# Selecting a crystal by minimum direct gap from crystals of two elements

Which of 15 crystals of two elements has a minimum direct gap of 4.16 eV, within 0.20 eV? We calculate the minimum direct gap for one candidate at a time with PBEsol+U in Quantum ESPRESSO. The following table lists the volume per atom for each candidate, taken from earlier calculations.

| candidate | volume per atom (Å³) |
|---|---|
| SnO2 (Fd-3m) | 28.98 |
| CO2 (Fd-3m) | 10.45 |
| SiO2 (I4_1/amd) | 8.63 |
| MgS (zinc blende) | 22.52 |
| ZrO2 (P4_2/nmc) | 11.09 |
| CuI (zinc blende) | 26.95 |
| GeO2 (I4_1/amd) | 10.51 |
| GeO2 (Fd-3m) | 20.83 |
| SiO2 (Fd-3m) | 17.01 |
| MgO (zinc blende) | 11.97 |
| HfO2 (I4_1/amd) | 13.91 |
| TiO2 (Fd-3m) | 24.23 |
| HfO2 (P4_2/nmc) | 10.90 |
| CdS (zinc blende) | 24.83 |
| ZnS (zinc blende) | 19.47 |

The search draws on earlier results for crystals of two elements, which show that a larger volume per atom mostly comes with a smaller minimum direct gap.

The first candidate is ZnS, with a minimum direct gap of 2.24 eV.

To bring the result up toward the target, we choose a smaller volume per atom: ZrO2 with 11.09 Å³, giving 4.12 eV.

This crystal matches the target of 4.16 eV, so no further candidate is needed.